Runs with PBEsol in Quantum ESPRESSO search for the share of C replaced by B that brings the lattice parameter c of LiC6 (P6/mmm) to 3.72 Å, within 0.01 Å. The available settings are 0, 2.78, 5.56 and 8.33 %, and nothing in between can be run.

A first calculation at 2.78 % returns 3.66 Å. That is too low. One run cannot show which way to go, so a second one follows at 0 %. It gives 3.63 Å. A straight line through the last two runs reaches the target near 8.3 %. The nearest available setting is 8.33 %, which gives 3.72 Å. Here the search ends, since the result is within the tolerance.